Protocol: setting the volume per atom of ZrHfTe2Se2 (Pm) through the strain along [001] under uniaxial stress

Target: a volume per atom of 25.59 Å³ for ZrHfTe2Se2 (Pm), within 0.02 Å³, reached by adjusting the strain along [001] under uniaxial stress. Method: LDA, in SIESTA 5.4.2. We can perform runs at -2.4, -1.6, -0.8 and 0 %, but at no other settings.

Starting at 0 %, the result is 25.84 Å³. So far the result is too high. It is known that stretching a crystal usually gives it more volume. The search therefore continues with -1.6 %, and the calculation returns 25.60 Å³. The deviation from the target is now within the tolerance. The search therefore ends after two runs.